This search goes through 12 crystals of space group Cm to find one with a band gap of 1.4 eV, within 0.1 eV. The band gap is calculated for one candidate at a time, using rSCAN in GPAW. The crystal structures had been relaxed with PBEsol before these calculations. Known mean atomic mass of the candidates:

| candidate | mean atomic mass (u) |
|---|---|
| SiGeSn2 | 85 |
| GaIn2As2P | 80 |
| Sc3InO6 | 35 |
| AlGaInP3 | 51 |
| Al2Ga3BN6 | 30 |
| TaNb5AsP5 | 73 |
| Ba3HfAl2O8 | 55 |
| Ga2AsP | 61 |
| Al4AsP3 | 34 |
| Ga3InO6 | 42 |
| ScAlGaIn3N6 | 48 |
| GaInSb2 | 107 |

Earlier results for crystals of space group Cm show that those with a higher mean atomic mass mostly have a smaller band gap. We use that to pick the next candidate.

1. The first candidate is SiGeSn2, and its band gap comes out as 0.0 eV.
2. To bring the value up, we choose a crystal with a lower mean atomic mass, namely Ba3HfAl2O8 (55 u). The result is 3.2 eV.
3. A linear estimate from the last two results points to a mean atomic mass of roughly 72 u. The closest remaining candidate is TaNb5AsP5, at 73 u, which gives 0.0 eV.
4. A linear estimate based on the last two results lands at a mean atomic mass of about 65 u. The nearest remaining candidate, Ga2AsP (61 u), gives 1.4 eV.

This crystal meets the target of 1.4 eV within the tolerance, and the search ends.